# Finding the right pressure for the Fermi velocity of GaCo (CsCl type)

For GaCo (CsCl type), we want a Fermi velocity of 4.065 ×10⁵ m/s (within 0.020 ×10⁵ m/s) and ask which pressure gives it. Calculations with HSE06 in the unnamed plane-wave code were used to find out. The runs were limited to 0, 5, 10, 15 and 20 GPa, so no other settings were available to us.

At 0 GPa, the result is 3.713 ×10⁵ m/s. The value from the first run, at the extreme setting, was too low. With only one direction left to go, we moved on to 10 GPa. This run gave 3.959 ×10⁵ m/s. From a straight line through the last two runs we expect the target at about 14.3 GPa. The nearest setting is 15 GPa, giving 4.067 ×10⁵ m/s. This meets the target of 4.065 ×10⁵ m/s within the tolerance, which ends the search.